Tuning the band gap of BiBr3 (single layer) by share of Br replaced by Cl

The question here concerns BiBr3 (single layer): for what share of Br replaced by Cl is its band gap equal to 3.155 eV, within 0.020 eV? I address it with optB88-vdW, as implemented in Quantum ESPRESSO. The geometries come from an earlier relaxation with r2SCAN. Calculations are available only at the following settings: 0, 16.7, 50, 83.3 and 100 %.

I started the search at 0 %, where the value comes out as 2.979 eV. I began at one end of the range of settings, and the result there was too low. All remaining candidates lie on the opposite side, so the second run uses 16.7 %. It gives 3.027 eV. From the last two runs, a linear estimate puts the target at roughly 61 %. At 50 %, the nearest available setting, the result is 3.149 eV. The result falls within the tolerance, and three runs were enough to reach it.